Our candidates are 11 crystals of three elements. The goal is a basal-plane phonon-limited electron mobility at 300 K of 1861.5 cm²/(V s), within 40.0 cm²/(V s). Each calculation uses PBEsol in Quantum ESPRESSO and covers one crystal. The mobility also draws on other calculations: HSE06 bands from VASP, and GGA electron–phonon couplings from Quantum ESPRESSO. We already know the effective electron mass of each candidate from earlier calculations:

```
candidate  structure  electron mass (mₑ)
LiScS2          R-3m               0.519
Zr2SN2         P-3m1               0.422
GaAlP2          P3m1               0.277
RbYS2           R-3m               0.530
TiSiC2         P-4m2               0.499
AlInAs2          R3m               0.036
NaBiS2          R-3m               0.234
Mg2TeS         P-4m2               0.245
LiBC        P6_3/mmc               0.181
KRhO2           R-3m               1.009
ZnSiN2           R3m               0.227
```

Earlier results give us a rule of thumb for crystals of three elements. When the effective electron mass is larger, the basal-plane phonon-limited electron mobility at 300 K is mostly lower. This guides which candidate we try.

We begin with ZnSiN2 and get 923.8 cm²/(V s). That is too low. So next we pick a crystal with a smaller effective electron mass: AlInAs2, at 0.036 mₑ. It gives 1879.9 cm²/(V s). The search is over after two runs: this crystal is the one we were looking for.